**Which value of the biaxial strain in the (001) plane gives BiSb3Te2Se4 (Pm) the wanted minimum direct gap**

This section finds the biaxial strain in the (001) plane that gives BiSb3Te2Se4 (Pm) a minimum direct gap of 0.200 eV, within 0.007 eV. All runs used PBE+D3(BJ) as implemented in VASP 6.6.1. Only -3, -1.5, 0, +1.5 and +3 % are available as settings for the runs.

At -3 %, the result is 0.337 eV. The result of the first run was too high. That run used a setting at the end of the range, so only one side was left to search. With 0 %, the value was 0.261 eV. The linear estimate is +2.4 %. The nearest setting we can use is +3 %. It gives 0.198 eV. This lies within the tolerance, which ends the search after three runs.